# Which of the crystals that contain germanium has the wanted minimum direct gap

You want to know which of 11 crystals that contain germanium comes to a minimum direct gap of 3.210 eV, give or take 0.100 eV. I work through them one at a time with mBJ in VASP 6.6.1. Before these calculations, PBE serves to relax the crystal structures. The mean atomic mass is known for all candidates, as listed below.

| candidate | structure | mean atomic mass (u) |
|---|---|---|
| Si2GeN4 | Cc | 26.4 |
| ZnGeO2 | Cmc2_1 | 42.5 |
| SiGe3O8 | P2 | 31.2 |
| TiBe2GeO6 | R3 | 23.5 |
| ZrSi2Ge3N8 | Pm | 34.1 |
| ZrTiGe2O6 | P4/mmm | 38.0 |
| Si2Ge | C2/c | 42.9 |
| SiGe7 | Pmm2 | 67.1 |
| SiGe2SnO8 | Pmmm | 35.0 |
| ScTaGe2O6 | Fm-3m | 46.7 |
| GePb2O6 | C2 | 64.8 |

For crystals that contain germanium, earlier results show the minimum direct gap mostly falling as the mean atomic mass rises. I use this to pick the next candidate.

SiGe2SnO8 goes first, at 3.057 eV. Too low, so I move to a lower mean atomic mass. ZrSi2Ge3N8 has 34.1 u and comes out at 3.267 eV. This meets the target 3.210 eV within the tolerance, and the search ends with this crystal.